**Adjusting number of layers to reach a target band gap for CdI2 (CdI2 type)**

This section describes a search for the number of layers at which the calculated band gap of CdI2 (CdI2 type) equals 2.324 eV within 0.002 eV. All runs used PBE+D3(BJ) as implemented in ABINIT. Runs are available at 1, 2, 3 and 4 layers and at no other settings.

The initial setting of 1 layer results in 2.434 eV.

Since the first run was made at an extreme setting and the value obtained was too high, the remaining settings all lie on one side. Of these, 3 layers is the next, and it gives 2.325 eV. As this falls within the tolerance, the search stops, having taken two runs in total.